In this part I wanted to find out which of 12 crystals of space group P-42_1m has a formation energy of −1.233 eV/atom, within 0.080 eV/atom. I calculated the formation energy for one candidate at a time with PBEsol in the unnamed code.

The table below lists the volume per atom of each candidate, taken from earlier calculations.

```
candidate  volume per atom (Å³)
BeTe3                    29.037
WMoO4                    10.987
ScAgS2                   18.513
IrWO4                    10.956
GeSnS4                   21.396
GeSnO4                   10.763
IrRuO4                   10.389
BaTe3                    32.951
MgTe3                    32.771
MgTaNbO6                 11.377
RuWO4                    10.696
SnSiO4                    9.887
```

I chose the next candidate based on earlier results for crystals of space group P-42_1m, where a larger volume per atom usually comes with a higher formation energy.

1. The first candidate I calculated was BeTe3, and its formation energy came out as 0.213 eV/atom.
2. Since the result was above the target, I moved to a smaller volume per atom and tried MgTaNbO6 (11.377 Å³), which gave −2.845 eV/atom.
3. A straight line through the last two results puts the target at a volume per atom of about 20.686 Å³. Of the candidates left, GeSnS4 (21.396 Å³) comes nearest, and it gave −0.155 eV/atom.
4. From a linear estimate based on the last two results, the target should lie near a volume per atom of 17.381 Å³. The closest remaining candidate was ScAgS2, at 18.513 Å³, which gave −1.251 eV/atom.

So this is the crystal I was searching for, and I stopped at this point.